A search over crystals that contain titanium for a target longitudinal speed of sound

We have 12 crystals that contain titanium. We want one with a longitudinal speed of sound of 7.9 km/s, give or take 0.1 km/s. Each candidate is calculated separately with PET-MAD-S 1.6 in UPET 0.3.1. The mean atomic mass is available for all candidates. Here are the values:

```
candidate           mean atomic mass (u)
TiWGeC (R3m)                        79.1
HfTiCN (P3m1)                       63.1
HfTiGe2 (Pmma)                      92.9
TiPdSi2 (P2_1/m)                    52.6
MgTiB4 (Immm)                       19.2
TiRu3 (Immm)                        87.8
Hf2TiCN2 (Pm)                       74.1
Ti2Nb3N5 (C2/m)                     44.4
TiInN2 (P4/mmm)                     47.7
TiTa3C3 (R3m)                       89.5
Na2TiMoO6 (P4/mmm)                  28.6
HfTiNbN3 (I4mm)                     60.2
```

For crystals that contain titanium, a higher mean atomic mass mostly goes with a lower longitudinal speed of sound. That is what earlier results show. So it guides which candidate we pick. We start with Na2TiMoO6. The result is 8.7 km/s. The result is too high, so the next mean atomic mass should be higher. Ti2Nb3N5 has 44.4 u. It gives 7.9 km/s. This is close enough to 7.9 km/s. So this crystal is the one we wanted.